For CuBiP2Se6 (P-31c), the uniaxial stress depends on the strain along [11-20] under uniaxial stress. The search seeks a uniaxial stress of 0.4 GPa, within 0.1 GPa. The calculations use VASP with PBE+D3(BJ). Calculations are available only at -1.5, -0.75, +0.75 and +1.5 %.

A first calculation at -0.75 % yields -0.4 GPa.

So far the value was too low. The search moved to +1.5 % because more stretching needs more tensile stress. This run gave 0.8 GPa.

The last two runs define a straight line. It meets the target at about +0.75 %. The next run is at +0.75 %, the nearest setting. The result is 0.4 GPa.

The result lies within the tolerance. No further runs were needed.

The runs are collected in the table below. They are listed in the order in which they were carried out.

```
strain (%)	uniaxial stress (GPa)
-0.75	-0.4
1.5	0.8
0.75	0.4
```